**Steering the Fermi velocity of RuSnAs2 (R3m) with the pressure**

The goal is to find the pressure at which the Fermi velocity of RuSnAs2 (R3m) comes to 4.71 ×10⁵ m/s, give or take 0.01 ×10⁵ m/s. The tool for this is TPSS, run in VASP. The calculations could be run only at 0, 0.5, 1 and 2 GPa.

A first run at 0.5 GPa returns 4.67 ×10⁵ m/s. The value is too low. One run cannot tell us the direction, so we try 0 GPa next. The result is 4.64 ×10⁵ m/s. A straight line through the last two runs reaches the target at about 1.17 GPa. The nearest available setting is 1 GPa, which gives 4.70 ×10⁵ m/s. It lies within the tolerance of the target. No further run is needed.